At which thickness of a film with (10-10) faces does the electron affinity of MgTe (NiAs type) come to 4.38 eV, within 0.02 eV? We run PBE+D4 calculations in VASP to find out. At present the workflow accepts just the settings 7.2, 10.9, 14.5 and 18.1 Å.

Our first run uses 18.1 Å and returns 4.48 eV. At the outermost setting the first run gives a value that is too high. The remaining candidates all lie on one side, and the next run, with 10.9 Å, gives 4.22 eV. The next run, at 14.5 Å, lies between 10.9 Å and 18.1 Å, whose results enclose the target. It gives 4.37 eV. This falls within the tolerance, which completes the search in three runs.